### Tuning the density of InAlN2 (P3m1) by share of Al replaced by B

We want the share of Al replaced by B at which InAlN2 (P3m1) has a density of 5.928 g/cm³, to within 0.030 g/cm³. To find it we run PBE in VASP at several settings. The setup allows runs at 0, 33.3, 66.7 and 100 % and at nothing in between.

A first calculation at 66.7 % yields 5.762 g/cm³. We are below the target and do not yet know which way to move. So the next run is at 100 %, which gives 5.941 g/cm³. That is close enough to 5.928 g/cm³ to count, so the search ends after two runs.